Finding a target maximum zone-centre phonon frequency without LO shift among crystals of space group P4/mmm

Here is how I searched the 15 crystals of space group P4/mmm for one with a maximum zone-centre phonon frequency without LO shift of 828.5 cm⁻¹, to within 30.0 cm⁻¹. Each maximum zone-centre phonon frequency without LO shift was calculated separately with SevenNet-0 in SevenNet. The mean atomic mass, which did not need calculating, is given for each candidate in the table below.

```
candidate   mean atomic mass (u)
Sr2LaNbO6                  50.30
CsRbGe2Br6                 84.31
Al2RhIr                    87.27
Al2NiRh                    53.89
LuYSn6                    122.02
MnCo6Pt                    75.45
K6IBrO2                    47.34
MnAl2Ru                    52.49
BaNaZr2O6                  43.88
MgZrAl2O6                  26.55
NbPb2BiO6                  81.23
Ba2SrHf3O9                 69.45
LiZr2AlO6                  31.24
K3Nb2SbO9                  37.92
NaAgO                      48.95
```

Among crystals of space group P4/mmm, a higher mean atomic mass has mostly gone with a lower maximum zone-centre phonon frequency without LO shift in earlier results, which helped decide which candidate to try.

The first candidate was Al2NiRh, with a maximum zone-centre phonon frequency without LO shift of 372.4 cm⁻¹.

This was too low, which called for a lower mean atomic mass. I chose MgZrAl2O6 at 26.55 u, and the result was 872.0 cm⁻¹.

A linear estimate from the last two results gives a mean atomic mass of roughly 28.93 u, so I took LiZr2AlO6, the nearest of those left at 31.24 u, and got 808.6 cm⁻¹.

This is therefore the crystal the search was meant to find, reached after three runs.